Using the unnamed code with r2SCAN+D4, I went through 9 crystals that contain indium one at a time to find one with a band gap of 0.76 eV, within 0.07 eV.

Here is the mean nearest-neighbour distance for each candidate, taken from earlier calculations.

\begin{tabular}{lrr}
\hline
candidate & structure & mean nearest-neighbour distance (Å) \\
\hline
In5Sb2P3 & R3m & 2.618 \\
Ga2In5Sb7 & R3m & 2.754 \\
Ga3InSe4 & P2\_1/m & 2.474 \\
Zn3In2S6 & P3m1 & 2.369 \\
LiMg2InS4 & I-42m & 2.439 \\
InAlN2 & Cm & 1.953 \\
In2SeS & P-6m2 & 2.584 \\
InSe & R3m & 2.646 \\
In5As2P3 & R3m & 2.566 \\
\hline
\end{tabular}

Past results on crystals that contain indium point one way. A larger mean nearest-neighbour distance usually comes with a smaller band gap, and that helps decide what to try.

Starting with In2SeS, the calculated band gap is 0.99 eV.

The result is above the target, so the next candidate should have a larger mean nearest-neighbour distance. InSe has 2.646 Å and comes out at 0.85 eV.

That's too high, so next is a crystal with a larger mean nearest-neighbour distance: Ga2In5Sb7, at 2.754 Å. It gives 0.00 eV.

Nothing found after three runs. The goal was 0.76 eV, and the results point to a mean nearest-neighbour distance somewhere between 2.646 Å and 2.754 Å. No candidate left to try sits in that range. The nearest value came from InSe, with 0.85 eV.